Search for the biaxial strain in the (010) plane that brings the in-plane stress of W3MoO12 (Pmmm) to −3.99 GPa, within 0.70 GPa, using PBEsol calculations in VASP. We are restricted to -1.6, -0.8, +0.8 and +1.6 %. Any other setting cannot be run.

Began at +0.8 % and got 3.42 GPa.

As the value is too high and more stretching needs more tensile stress, the search moves to −0.8 %. This gives −3.65 GPa. That meets the target of −3.99 GPa within tolerance. No further runs needed.